This section describes how I searched for the biaxial strain in the (001) plane at which the mean nearest-neighbour distance of YSc2InN4 (Pmm2) equals 2.246 Å within 0.002 Å, with calculations at the PET-OMAD-S level in UPET. Only -2, -1, 0, +1 and +2 % can be used as settings.

I started at 0 %, which gives 2.257 Å.

At this point the result was too high. It is known that stretching a crystal usually moves its atoms apart, so the next run used −1 % and gave 2.246 Å.

This is within the tolerance of the target, so I stopped the search here.